The aim is to find the pressure at which the volume per atom of IrOsS4 (P2/m) reaches 17.89 Å³, to within 0.02 Å³. This is determined from calculations with rVV10 in the unnamed code. The settings open to calculation are limited to 0, 0.5, 1 and 1.5 GPa.

The initial calculation, at 0 GPa, returns 18.33 Å³. At this stage the result is too high. It is known that pressure lowers the volume per atom, so the search moved to 1 GPa, which gave 18.04 Å³. A linear estimate from the last two runs puts the target at roughly 1.52 GPa. The closest setting available is 1.5 GPa, and it gives 17.90 Å³. This meets the target within the tolerance, so the search is complete after three runs.

For reference, the runs are summarised here in the sequence in which they were made.

```
pressure (GPa)  volume per atom (Å³)
0                              18.33
1                              18.04
1.5                            17.90
```